To identify a crystal with a formation energy of −0.3127 eV/atom (tolerance 0.0300 eV/atom) among 14 crystals that contain platinum, PET-OMat-S calculations were run in UPET 0.3.1 for one candidate at a time. The volume per atom of each candidate, known from earlier calculations, is listed below.

```
candidate	structure	volume per atom (Å³)
Cu3AgPt2	P3m1	14.2
Cu2PtW	P4/mmm	14.1
LuPtSb	half-Heusler	23.2
Pt6WMo2	C2/m	15.4
Ni2PtIrSi2Ge2	Pm	14.3
Pt2Bi3Sb	R-3	25.8
Pt2Mo	Immm	15.4
Mn2Fe3Ni4Pt3	Pm	11.8
PtS	rock salt	16.2
PtTe2	CdI2 type	26.1
PtSi	zinc blende	19.9
CoNi2PtGe4	Pm	14.4
HfPtSi2	Pmn2_1	15.7
Fe5Co4Pt	P4/mmm	12.0
```

Earlier results for crystals that contain platinum had shown a tendency for those with a larger volume per atom to have a lower formation energy, and the search made use of this.

The first candidate was HfPtSi2, for which the formation energy came out as −0.6186 eV/atom. Since the value fell short of the target, the next candidate had a smaller volume per atom. This was Mn2Fe3Ni4Pt3 (11.8 Å³), which gave −0.1621 eV/atom. A linear estimate from the two most recent results put the target near a volume per atom of 13.1 Å³. The closest remaining candidate was Cu2PtW, with 14.1 Å³, which yielded 0.3205 eV/atom. With Cu2PtW, the value departed from the target, contrary to the guide. Since the volume per atom was evidently not the only influence, more candidates were tried. Since the value exceeded the target, the next candidate had a larger volume per atom. This was Pt6WMo2 (15.4 Å³), which gave −0.3699 eV/atom. The result was too low, so a crystal with a smaller volume per atom was chosen next: CoNi2PtGe4, with a volume per atom of 14.4 Å³. It gave −0.3223 eV/atom. This matched the target of −0.3127 eV/atom within the tolerance, so this crystal was the one being looked for.